The task is to locate the biaxial strain in the (100) plane at which TiIr2WO8 (Cmm2) reaches an in-plane stress of −5.5 GPa, with a tolerance of 0.5 GPa. Calculations were done with PET-OMat-S in UPET 0.3.1. Only the following settings can be checked: -1, -0.5, +0.5 and +1 %.

The first run, at −0.5 %, gives −2.7 GPa.

So far the value is too high, and more stretching needs more tensile stress. On that basis −1 % is next. Outcome: −5.6 GPa.

The result meets the target (−5.5 GPa) within tolerance. Search complete.

An exact value of −5.5 GPa would correspond to roughly −0.983 %, interpolated between runs.